To find the biaxial strain in the (0001) plane giving InAlN2 (P3m1) a density of 5.47 g/cm³ (tolerance 0.02 g/cm³), a series of PBE calculations was run in VASP. Only the settings -2, -1, 0, +1 and +2 % can be run.

The search starts at 0 %, with a result of 5.32 g/cm³.

Stretching a crystal usually lowers its density, and the value so far is too low. The next run accordingly uses -1 % and yields 5.40 g/cm³.

The linear estimate is -1.9 %. The next run is therefore at -2 %, and it gives 5.48 g/cm³.

The result is within the tolerance, so no further runs are needed. Total: three runs.